### Finding the biaxial strain in the (001) plane at which Ta2SbAsO8 (P1) reaches a target band gap

For Ta2SbAsO8 (P1), the aim is to find the biaxial strain in the (001) plane at which the band gap comes to 3.93 eV, within 0.01 eV, using GLLB-SC calculations in GPAW 26.7.0. Relaxed structures were taken from a prior step with r2SCAN. Within this work, runs are possible at -1.5, -0.75, 0, +0.75 and +1.5 % and at no other settings.

Starting at -0.75 %, the calculation gives 3.96 eV.
The value is too high. Which way to move is not yet known from one run, so +0.75 % is tried next and gives 4.04 eV.
A straight line through the last two runs reaches the target at about -1.31 %. The nearest available setting is -1.5 %, and it gives 3.92 eV.
This is within the tolerance, so the search ends here.